Crystals that contain indium: selection of a candidate by effective hole mass

Which of 11 crystals that contain indium has an effective hole mass of 0.631 mₑ, to within 0.020 mₑ? To answer this, candidates are calculated one after another with PBEsol in VASP.

The table below lists the band gap of the candidates, taken from earlier calculations.

```
candidate,band gap (eV)
AlGa2In2As5 (P1),0.360
GaInAg2O4 (P2/m),0.338
Ga3InTl2P6 (P-4m2),0.335
AlGaIn5BP8 (Pm),0.453
YAl3In2N6 (P3m1),1.105
Al2InP3 (I-4m2),1.461
Al2In5N7 (C2),0.543
Al7InSb2As2P4 (Cm),0.604
AlGaIn4P6 (Cm),0.963
Al7InSb4As2P2 (Cm),0.646
YSc2In2N5 (P1),1.384
```

Earlier results for crystals that contain indium show that those with a larger band gap mostly have a larger effective hole mass. This guides the choice of candidates.

1. For AlGa2In2As5, the first candidate, the effective hole mass comes out as 0.067 mₑ.
2. Since the result is too low, the search moves to a larger band gap. The candidate YSc2In2N5, whose band gap is 1.384 eV, gives 0.794 mₑ.
3. A linear estimate from the last two results places the target near a band gap of 1.154 eV. The nearest remaining candidate is YAl3In2N6, with 1.105 eV, which yields 0.634 mₑ.

Accordingly, this is the crystal sought, and the search is concluded.